The goal is to find the pressure at which the band gap for ZrHfSnO6 (P3m1) comes to 2.89 eV, within 0.03 eV. I ran PBE calculations in GPAW 26.7.0 at several settings. Runs are limited to 0, 5, 10 and 15 GPa, and no other settings are available.

The first setting tried is 5 GPa, which gives 2.69 eV. That falls short of the target. To find the direction, the second run is at 15 GPa, giving 3.09 eV. A straight-line fit to the last two runs points to about 10.0 GPa. The nearest setting is 10 GPa, with a result of 2.90 eV. This one is inside the tolerance, which ends the search.

All of the runs mentioned so far are collected here, oldest first:

```json
[
  {"pressure (GPa)": 5, "band gap (eV)": 2.69},
  {"pressure (GPa)": 15, "band gap (eV)": 3.09},
  {"pressure (GPa)": 10, "band gap (eV)": 2.90}
]
```